**Biaxial strain in its plane required for a target minimum direct gap in Si2AsP (single layer)**

Search over biaxial strain in its plane for Si2AsP (single layer). Goal: minimum direct gap 1.62 eV ± 0.01 eV. Each run uses PBEsol in GPAW. All crystal structures come from a prior relaxation with PBE. Runs are available only at -2, -1, 0, +1 and +2 %.

At 0 % the result is 1.76 eV. Since the value is too high and a single run gives no direction, the next run is at +1 %. Result: 1.70 eV. From a straight line through the two latest results, the target is expected near +2.3 %. At +2 %, the nearest setting available, the result is 1.62 eV. The target is 1.62 eV, and this result is within tolerance. The search ends after three runs.

All runs described above are listed below in the order performed.

| strain (%) | minimum direct gap (eV) |
|---|---|
| 0 | 1.76 |
| 1 | 1.70 |
| 2 | 1.62 |